Minimum direct gap of BaWO4 (I4_1/a) as a function of biaxial strain in the (001) plane

Here the minimum direct gap of BaWO4 (I4_1/a) should come out at 5.22 eV, within 0.01 eV. The unknown is the biaxial strain in the (001) plane. We search for it with r2SCAN runs in VASP. Runs are only possible at -2.25, -1.5, -0.75 and 0 %.

Run one, at 0 %, returns 5.17 eV.

The first setting was the outermost one available. Its value was too low. So the remaining choices all lie on one side. We try -1.5 % next and obtain 5.22 eV. The target is met, so the search finishes.